## Choosing among crystals of four elements to match a set maximum zone-centre phonon frequency without LO shift

Using MACE-MPA-0 in MACE 0.3.16, we look through 10 crystals of four elements one by one for a maximum zone-centre phonon frequency without LO shift of 188.6 cm⁻¹, within 10.0 cm⁻¹.

The volume per atom of each candidate is already known from earlier calculations and is listed below.

\begin{tabular}{lrr}
\hline
candidate & structure & volume per atom (Å³) \\
\hline
HfHgCO & P3m1 & 16.7 \\
ScAlIn2N4 & R3m & 11.5 \\
GaIn2Tl2Sb5 & Imm2 & 35.5 \\
HfW2CN2 & P-3m1 & 10.9 \\
Ba2LaAu3O7 & Pmmm & 16.8 \\
Pd6SiGeSn & P-6 & 15.9 \\
ZrHf2Ti3N6 & Cm & 10.9 \\
LaAl2RuO6 & R32 & 10.5 \\
BaCaNb2O6 & Imm2 & 13.5 \\
ScTaGeO & P-6m2 & 14.4 \\
\hline
\end{tabular}

In earlier work on crystals of four elements, the maximum zone-centre phonon frequency without LO shift has generally been lower where the volume per atom is larger, so we pick candidates with that in mind. Starting with BaCaNb2O6, the result is 625.0 cm⁻¹. The result is too high. Choosing a larger volume per atom, we take GaIn2Tl2Sb5, whose volume per atom is 35.5 Å³, and get 184.4 cm⁻¹. This crystal is the one sought, which ends the search after two runs.